The task is to find, among 13 crystals of space group P4/mmm, one with a longitudinal speed of sound of 4.736 km/s ± 0.080 km/s. Candidates are calculated one after another with MACE-MPA-0 in MACE 0.3.16.

For each candidate, the table lists the mean nearest-neighbour distance obtained in earlier calculations.

```
candidate,mean nearest-neighbour distance (Å)
TiCo2Ir,2.62
Zr2CuOs,2.84
NbAl5Ni4,2.53
HfNbCN,2.26
NaLaPb2O6,2.29
Ba2TiNbO6,2.20
Sr2ZrHfO6,2.25
TaW2Mo,2.77
DyYN2,2.45
SrAgO2,2.27
GaCo4Ru3,2.57
HfNiSi2,2.68
SrMgTe2,3.21
```

Earlier results for crystals of space group P4/mmm show that those with a larger mean nearest-neighbour distance mostly have a lower longitudinal speed of sound. This guides the choice of the next candidate.

We start with GaCo4Ru3. Its longitudinal speed of sound comes out as 5.883 km/s.

The value is too high. We move to a larger mean nearest-neighbour distance and take TaW2Mo (2.77 Å), which gives 5.506 km/s.

Joining the last two results by a straight line gives a mean nearest-neighbour distance of roughly 3.18 Å for the target. The nearest candidate left is SrMgTe2 (3.21 Å), and it gives 3.859 km/s.

The result lies below the target, which points to a smaller mean nearest-neighbour distance. The next candidate is Zr2CuOs, with 2.84 Å, and it gives 4.691 km/s.

That is within the tolerance, so this is the crystal the search was meant to find.